Screening of crystals that contain sulfur for a wanted effective hole mass

Which of 15 crystals that contain sulfur has an effective hole mass of 0.980 mₑ, within 0.030 mₑ, is determined with LDA in PySCF 2.15.1, the effective hole mass being calculated for one candidate at a time. The crystal structures had been relaxed beforehand with PBE+D3(BJ). The table below lists the band gap of the candidates as known from earlier calculations.

```
candidate           band gap (eV)
In2SeS (P6_3mc)              0.35
Sn3Se5S (P3m1)               0.30
Bi2SeS2 (Pm)                 0.34
P2S3 (P-1)                   1.52
WMoSeS3 (Cm)                 0.80
TaReS4 (Pm)                  0.52
W2Mo2Se5S3 (P3m1)            0.53
In3SbSe4S2 (Cm)              0.33
Sn4SeS7 (Pm)                 0.69
HfS3 (P2_1/m)                0.91
AlGa3Te2SeS (P3m1)           0.45
Al3GaTe2SeS (P3m1)           0.60
As2Se2S (Cm)                 0.62
Hf3TeS5 (R3)                 0.51
Mo4Se7S (P3m1)               0.53
```

It is known from earlier results for crystals that contain sulfur that the effective hole mass is mostly larger when the band gap is larger. The search is directed accordingly.

For TaReS4, taken first, the effective hole mass is found to be 0.678 mₑ. Too low a value is obtained, so the search moves to a larger band gap. For HfS3, with 0.91 eV, the result is 0.660 mₑ. The result for HfS3 moved away from the target, against the rule of thumb, so the band gap is not all that counts. The search is continued. As the value is too low, P2S3 is calculated next, its band gap being larger at 1.52 eV. The result is 0.967 mₑ. The target is met by this crystal, so no further candidates are examined.